Identification of a crystal with a given minimum direct gap among crystals that contain phosphorus

One of 10 crystals that contain phosphorus is to be identified whose minimum direct gap comes to 1.28 eV, within 0.03 eV. The candidates are calculated in turn with RPBE in GPAW 26.7.0. The crystal structures had previously been relaxed with PBEsol.

The mean atomic mass of each candidate is already known and is listed in the following table.

<table>
<tr><th>candidate</th><th>structure</th><th>mean atomic mass (u)</th></tr>
<tr><td>GaIn2P3</td><td>P3m1</td><td>65</td></tr>
<tr><td>GaBP2</td><td>P3m1</td><td>36</td></tr>
<tr><td>ZnSiP2</td><td>I-42d</td><td>39</td></tr>
<tr><td>Mg5ZnBiAsP2</td><td>Amm2</td><td>53</td></tr>
<tr><td>Al3SbP2</td><td>I-4m2</td><td>44</td></tr>
<tr><td>B2PN</td><td>P3m1</td><td>17</td></tr>
<tr><td>B2PN</td><td>R3m</td><td>17</td></tr>
<tr><td>AlGa5In2P8</td><td>P3m1</td><td>53</td></tr>
<tr><td>Al3Sb5As4P4</td><td>P1</td><td>70</td></tr>
<tr><td>GaAlP2</td><td>R3m</td><td>40</td></tr>
</table>

Earlier results for crystals that contain phosphorus show that those with a higher mean atomic mass mostly have a smaller minimum direct gap. This guides the choice of the next candidate.

The first calculation, for ZnSiP2, yields a minimum direct gap of 1.39 eV. The value lies above the target. Choosing a higher mean atomic mass, the next candidate is GaAlP2 at 40 u, giving 2.03 eV. The result for GaAlP2 moved away from the target, contrary to the rule of thumb, so the mean atomic mass alone does not determine the outcome. The search continues. Being above the target, the result points to a crystal with a higher mean atomic mass. For GaIn2P3, with 65 u, the calculation gives 0.74 eV. The value lies below the target. Choosing a lower mean atomic mass, the next candidate is Al3SbP2 at 44 u, giving 1.27 eV. The crystal sought has thereby been found, after four runs in total.